At what pressure is the density of Al3GaTe4 (I422) equal to 5.66 g/cm³, within 0.04 g/cm³? We settle this with PBEsol calculations in GPAW 26.7.0. Only the settings 0, 1.5, 3 and 6 GPa can actually be computed here.

A first run at 0 GPa comes out at 5.23 g/cm³. The current value is too low. From physics, pressure raises the density, so the search moves on to 1.5 GPa. The result is 5.47 g/cm³. Drawing a straight line through the last two results, we expect the target at about 2.7 GPa. At 3 GPa, the nearest setting we can use, the result is 5.66 g/cm³. This lands close enough to 5.66 g/cm³, and we stop.